To identify which of 11 crystals of four elements had a bulk modulus of 52 GPa within 7 GPa, the candidates were calculated individually with PBEsol in VASP. The following table records the volume per atom of the candidates, taken from calculations made earlier.

```
candidate	volume per atom (Å³)
AlCdS2F (P4/mmm)	16.08
MgZnFeH6 (F-43m)	6.76
K2LaAlTe4 (C2/m)	33.92
ScHfCo4Si4 (Cmmm)	13.09
Cs2PdPt2S4 (C2/m)	26.27
ZnCdRh4O8 (F-43m)	11.52
Cd2GeSnO6 (R3)	11.41
Cs2SnBr5Cl (I4mm)	34.46
ZnCdHgSe3 (P3m1)	26.48
AlCuAgIr (P3m1)	14.18
ZnAlSbSe (R3m)	25.96
```

The choice of candidates was guided by earlier results for crystals of four elements, in which the bulk modulus was mostly lower where the volume per atom was larger.

The search began with AlCuAgIr, which gave a bulk modulus of 170 GPa. To lower the result, a candidate with a larger volume per atom was selected, namely K2LaAlTe4 (33.92 Å³). It gave 29 GPa. To raise the result, a candidate with a smaller volume per atom was selected, namely ZnCdHgSe3 (26.48 Å³). It gave 55 GPa. This crystal matched the target of 52 GPa, and the search ended after three runs.